For Li (bcc), we look for the thickness of a film with (110) faces that brings the mean nearest-neighbour distance to 2.9207 Å, to within 0.0010 Å, using PBE calculations in ABINIT 10.8.3. For this, the options are 7.3, 9.7, 12.1 and 14.6 Å, with nothing outside that list.

At 12.1 Å, the first result is 2.9098 Å. That is below the target, and a single run does not show which way to move, so a second run is made at 9.7 Å. It gives 2.8929 Å. The last step went the wrong way, so the next run is at 14.6 Å, on the other side. It gives 2.9209 Å. That is within tolerance of the target, so the search stops here after three runs.